**Searching over share of Cu replaced by Ag for a target lattice parameter b in AlNiCu3 (Cm)**

For AlNiCu3 (Cm), we look for the share of Cu replaced by Ag that gives a lattice parameter b of 2.7328 Å (within 0.0100 Å). Calculations with EAM in LAMMPS will tell us. Runs are possible at 0, 33.3, 50, 83.3 and 100 %, and at no other setting.

We begin with a run at 50 %. It returns 2.7783 Å. That is too high. One run does not tell us which way to go. So we make a second run, at 33.3 %. It gives 2.7275 Å. The result lies within the tolerance. The search is over after two runs.